**Screening crystals of space group P4/mmm that contain oxygen for a desired volume per atom**

This section searches 13 crystals of space group P4/mmm that contain oxygen for one whose volume per atom equals 17.180 Å³, allowing a deviation of 0.200 Å³. Each candidate is calculated separately in the unnamed code with PBE. The following table lists the known mean atomic mass of each candidate.

| candidate | mean atomic mass (u) |
|---|---|
| Ti2GaCuO6 | 32.50 |
| SrZr2SnO6 | 48.48 |
| Sr2HfTaO6 | 63.07 |
| BaCaMn2O6 | 38.33 |
| CdCuPb2O4 | 81.79 |
| Ca4Sc2Mn2O11 | 28.22 |
| Ba2GaSbO6 | 56.21 |
| Sr2GaSbO6 | 46.27 |
| LuYAl2O6 | 41.38 |
| SrCa2Zr3O9 | 39.03 |
| RbYCr2O6 | 37.44 |
| Ca2GaSbO6 | 36.76 |
| YCd4PO4 | 63.35 |

Earlier results for crystals of space group P4/mmm that contain oxygen show that those with a higher mean atomic mass mostly also have a larger volume per atom. This tendency guides the choice of candidates here.

For Ca4Sc2Mn2O11, the first crystal considered, the volume per atom comes out as 12.198 Å³.

Since the result falls short of the target, the next candidate is chosen with a higher mean atomic mass. This is YCd4PO4, with a mean atomic mass of 63.35 u, and its calculation yields 16.928 Å³.

This value is too low, so a crystal with a higher mean atomic mass is considered next: CdCuPb2O4, whose mean atomic mass is 81.79 u. It gives 17.199 Å³.

The result matches the target of 17.180 Å³ within the tolerance, so this crystal is identified as the one sought.